Among 11 crystals of space group C2/m, we look for one whose mean nearest-neighbour distance is 2.0806 Å, to within 0.0200 Å. Each candidate is calculated separately with r2SCAN+rVV10, using VASP 6.6.1. Below, the candidates are listed with their mean atomic mass, which we know beforehand.

```
candidate     mean atomic mass (u)
ZrMo5N6                         55
Ti2WSe6                         84
Zr2HfSnSe8                      93
Hg3Bi2S2Cl8                     91
NbPtSe2S2                       85
ZrHfSn2Se4S4                    79
ZrTiC2                          41
PtWSe2S2                       100
CoBiS3                          73
ZrPtSe4                        100
LiCuO2                          26
```

To choose among the candidates, we use a trend seen in earlier results for crystals of space group C2/m: those with a higher mean atomic mass mostly show a larger mean nearest-neighbour distance.

We start the search with Ti2WSe6 and obtain 2.5381 Å. That lies above the target, so we look for a lower mean atomic mass. The choice is ZrTiC2, whose mean atomic mass is 41 u, and the result is 2.2277 Å. Since the value is too high, the next candidate should have a lower mean atomic mass. We take LiCuO2, with 26 u, which gives 1.9005 Å. At this point the search has found no crystal that fits. The wanted mean atomic mass should lie between 26 u and 41 u, as the results and the guiding rule indicate, and no candidate left to try lies in that range. Across three runs, the closest value was 2.2277 Å, for ZrTiC2.